The share of Nb replaced by Ta at which KNbS3 (R3m) reaches the wanted volume per atom

In this part we want to find the share of Nb replaced by Ta at which the volume per atom of KNbS3 (R3m) reaches 22.81 Å³, within 0.01 Å³. To answer this we ran calculations with PBEsol in VASP 6.6.1. The runs were limited to 0, 25, 50, 75 and 100 %, so no other settings were available to us.

The first run, at 75 %, gives 22.70 Å³. This is lower than we want, and we need a second point to see which way to go. At 50 % we get 22.74 Å³.

Drawing a straight line through the last two results puts the target near 6 %, so we ran the closest available setting, 0 %, and got 22.87 Å³. A straight line through the last two runs reaches the target at about 23 %. The nearest setting we can use is 25 %, and it gives 22.81 Å³. This meets the target of 22.81 Å³ within the tolerance, which ends the search.